The biaxial strain in the (10-10) plane at which the volume per atom of Si3N4 (P6_3/m) reaches 10.50 Å³, within 0.01 Å³, is sought by calculations with PBEsol in GPAW. Calculations are available for -0.5, 0, +0.5 and +1 % only.

The first calculation, at +0.5 %, results in 10.63 Å³. It is known that stretching a crystal usually gives it more volume. As the current value is too high, -0.5 % is run next and gives 10.50 Å³. The target of 10.50 Å³ is met within the tolerance, and the search is stopped.